This section follows a search for the pressure at which the Poisson's ratio of NaI (rock salt) equals 0.2633 within 0.0020, using PET-OMAD-S in UPET 0.3.1. It is worth keeping in mind that the runs are limited to a fixed set of settings, namely 0, 0.5, 1, 1.5 and 2 GPa.

A first calculation at 2 GPa yields 0.3009.

Since the first run, made at the end of the range, gave a value that was too high, every setting that could lower it lies on the same side. We take 1 GPa next and find 0.2851.

The linear estimate from the last two runs is about −0.38 GPa. The nearest available setting is 0 GPa, and there the value is 0.2622.

The result therefore meets the target of 0.2633 within the tolerance, and we end the search.

The table below lists every run described above, in the order in which it was made.

| pressure (GPa) | Poisson's ratio |
|---|---|
| 2 | 0.3009 |
| 1 | 0.2851 |
| 0 | 0.2622 |